The aim is a volume per atom of 10.56 Å³ for CuH4C5SN3 (P2_1), with a tolerance of 0.10 Å³. The required pressure is located by a series of PBE+D3 calculations in SIESTA. The settings considered here are restricted to 0, 2, 4 and 6 GPa.

At 0 GPa, a value of 11.53 Å³ is obtained. It is known that pressure lowers the volume per atom. With the current value too high, the calculation was therefore repeated at 2 GPa, which yielded 10.61 Å³. With this value, the target of 10.56 Å³ is met within the tolerance, so the search was ended after two runs.